Using PBEsol in Quantum ESPRESSO 7.5, we calculated the effective electron mass for one candidate at a time in order to find which of 10 crystals of three elements reaches 0.48 mₑ within 0.01 mₑ. Values of band gap for each candidate, taken from earlier calculations, are listed below.

```
candidate	structure	band gap (eV)
ZnSnO3	Pca2_1	0.679
Y3AlO6	Cm	3.782
Zn3Br4F2	I4/mmm	1.678
MgCdSe2	R-3m	0.542
Li4I3Br	Pm-3m	4.086
In6MoO12	R-3	2.075
LiTa3O8	Pmmn	3.059
Cs2HgSe2	Pbam	1.898
NaBiS2	R-3m	1.394
Rb2ZnF4	I4/mmm	4.361
```

For crystals of three elements, previous calculations indicate that those with a larger band gap mostly also have a larger effective electron mass, and the next candidate was chosen on this basis.

1. The first candidate, Y3AlO6, gave an effective electron mass of 0.44 mₑ.
2. Since the value was too low, Li4I3Br was calculated next, its band gap of 4.086 eV being larger. The result was 0.34 mₑ.
3. Contrary to the rule of thumb, the value for Li4I3Br lies further from the target, so the band gap is not all that matters. The search was continued. With the result below the target, the search moved to Rb2ZnF4, whose band gap is larger at 4.361 eV, and obtained 0.48 mₑ.

This crystal thus satisfies the target of 0.48 mₑ and concludes the search.